Target: a mean nearest-neighbour distance of 1.7050 Å for SiGeN2O (P2_1), within 0.0010 Å, reached by adjusting the thickness of a film with (100) faces. Method: PBE, in GPAW. Calculations are available only at the following settings: 4.8, 9.7, 14.5 and 19.3 Å.

Starting at 4.8 Å, the result is 1.6736 Å. The starting setting was the most extreme one available, and the value it produced was too low. It follows that the answer must lie among the settings on one side only. The next step therefore takes 9.7 Å, with the result 1.6998 Å. Since the last step fell short, the search continues in the same direction to 14.5 Å, which gives 1.7053 Å. The result lies close enough to the target of 1.7050 Å, and the search stops after three runs.